For ZnS (P4_2/mnm) I wanted the thickness of a film with (001) faces at which the mean nearest-neighbour distance reaches 2.271 Å, within 0.004 Å. I searched for it with PET-OMat-S calculations in UPET 0.3.1. Runs can be done at 3.8, 7.6, 11.4 and 15.2 Å and at no other setting.

The search began at 11.4 Å, with a result of 2.291 Å.

The value is too high, and one run alone does not show the direction. A second run at 15.2 Å gave 2.301 Å.

This took the value further from the target. I went the other way, to 3.8 Å, and got 2.217 Å.

Since the target falls between the runs at 3.8 Å and 11.4 Å, I chose 7.6 Å, between the two. It gave 2.272 Å.

Since this lies within the tolerance, no further runs were needed. The search took four runs in total.